Which of the 8 crystals that contain germanium has a minimum direct gap of 1.808 eV, within 0.100 eV? To answer this, candidates were calculated one after another with HSE06 in VASP. The table below gives the mean nearest-neighbour distance of every candidate as known from previous calculations.

| candidate | mean nearest-neighbour distance (Å) |
|---|---|
| In2Ge2O7 (C2/m) | 1.81 |
| GeSnO4 (I-4) | 1.77 |
| Nb2Co2SiGe (P-4m2) | 2.42 |
| Mg2SiGeO6 (C2/m) | 1.87 |
| TiGeO4 (I-4m2) | 1.89 |
| SiGe (P6_3mc) | 2.40 |
| CdCu2GeSe4 (I-4) | 2.44 |
| HfGeO3 (cubic perovskite) | 2.20 |

The selection relied on a trend seen in earlier results for crystals that contain germanium, in which a larger mean nearest-neighbour distance usually accompanies a smaller minimum direct gap.

We began with In2Ge2O7, for which the minimum direct gap was calculated to be 3.901 eV.

The result lies above the target. The next candidate, HfGeO3, has a larger mean nearest-neighbour distance (2.20 Å) and gave 2.902 eV.

Since the value was too high, SiGe was calculated next, its mean nearest-neighbour distance of 2.40 Å being larger. The result was 1.468 eV.

On the basis of the results obtained so far and the rule that guided the search, the sought crystal should have a mean nearest-neighbour distance between 2.20 Å and 2.40 Å. None of the untried candidates falls within this range. The closest value found was that of SiGe, at 1.468 eV.